## Finding a crystal with a set density of states near the Fermi level among crystals of three elements

Which of these 11 crystals of three elements has a density of states near the Fermi level of 0.660 states/eV per atom, to within 0.010 states/eV per atom? We work through them one at a time with vdW-DF-cx in Quantum ESPRESSO.

The following table collects the mean nearest-neighbour distance of the candidates from earlier calculations.

| candidate | structure | mean nearest-neighbour distance (Å) |
|---|---|---|
| AlWN2 | P3m1 | 1.90 |
| La3InN | Pm-3m | 2.75 |
| InCd2Ag | F-43m | 3.00 |
| CaAu2Si2 | I4/mmm | 2.60 |
| CaNi2Si2 | I4/mmm | 2.44 |
| CdAg2Au | Heusler | 2.83 |
| Zr3TiN4 | Pm-3m | 2.25 |
| Hf3TiN4 | Pm-3m | 2.22 |
| NbNiS4 | P-6m2 | 2.36 |
| Ta2SiGe | Pmmm | 2.61 |
| Li2InAg | F-43m | 2.83 |

To pick candidates we lean on earlier results for crystals of three elements: those with a larger mean nearest-neighbour distance mostly have a lower density of states near the Fermi level.

Our first calculation is for CaNi2Si2: 0.579 states/eV per atom. To bring the value up we choose a smaller mean nearest-neighbour distance: Hf3TiN4 has 2.22 Å and gives 0.367 states/eV per atom. The result for Hf3TiN4 moved away from the target, against the rule of thumb, so the mean nearest-neighbour distance is not all that counts. We carry on with the search. To bring the value up we choose a smaller mean nearest-neighbour distance: AlWN2 has 1.90 Å and gives 0.666 states/eV per atom. This is within the tolerance, so the search ends with this crystal after three runs.